Calculations with LAK, performed in VASP, are used to find the pressure that brings the mean nearest-neighbour distance of AlInAs2 (P-4m2) to 2.476 Å within 0.004 Å. Runs can be carried out at 0, 2, 4, 6 and 8 GPa and at no other settings.

Starting at 4 GPa, the calculation yields 2.498 Å. The last value was found to be too high. This points to the side of 8 GPa, because pressure usually brings the atoms closer together, and a value of 2.460 Å was obtained with that setting. The last two runs define a straight line that meets the target near 6.3 GPa. The closest setting that can be used is 6 GPa, which gives 2.478 Å. The result therefore agrees with the target of 2.476 Å within the tolerance, so no further runs were made. In total, three runs were required.